## Selecting from crystals of space group Pmm2 by net spin moment per atom

Target: a net spin moment per atom of 0.609 μB, within 0.040 μB, among 11 crystals of space group Pmm2. Candidates are run one by one with PBEsol in GPAW.

The table lists the density of states near the Fermi level of every candidate, taken from earlier calculations.

| candidate | DOS within 0.2 eV of the Fermi level (states/eV per atom) |
|---|---|
| MnCoAs | 0.640 |
| Al4Co2NiIr | 0.513 |
| TiAlAg6 | 0.483 |
| TiAlSb2O6 | 0.202 |
| Co3Ni2Cu3 | 1.163 |
| MnFeCo2Ni4 | 1.028 |
| Fe2Ni4PtIr | 0.992 |
| CoNi2Cu2Rh | 1.243 |
| V2SnPbH2 | 0.902 |
| Co3Au3Sn2 | 1.125 |
| ScTiCu2 | 0.895 |

Earlier results show a pattern for crystals of space group Pmm2. Those with a higher density of states near the Fermi level mostly also have a larger net spin moment per atom, which guides the next pick.

Calculated first, ScTiCu2 has a net spin moment per atom of 0.091 μB.

Too low. Next comes CoNi2Cu2Rh, with a higher density of states near the Fermi level of 1.243 states/eV per atom, giving 0.606 μB.

This is the crystal that was sought, and the search ends.